I looked for the strain along [0001] under uniaxial stress at which AlGa3Sb4 (R3m) has a volume per atom of 30.27 Å³, allowing 0.04 Å³ either way, and used PET-OMat-S in UPET for every run. The available settings are -2, -1, 0, +1 and +2 %. No runs are possible between or beyond these values.

The search began at +2 %, with a result of 30.47 Å³.

The current value is too high. Stretching a crystal usually gives it more volume, so I chose 0 % as the next setting. It gave 30.07 Å³.

Drawing a straight line through the last two results, I expected the target near +1.0 %. The closest setting I could use was +1 %, which gave 30.27 Å³.

The value of 30.27 Å³ at +1 % is close enough to 30.27 Å³. In total I needed three runs.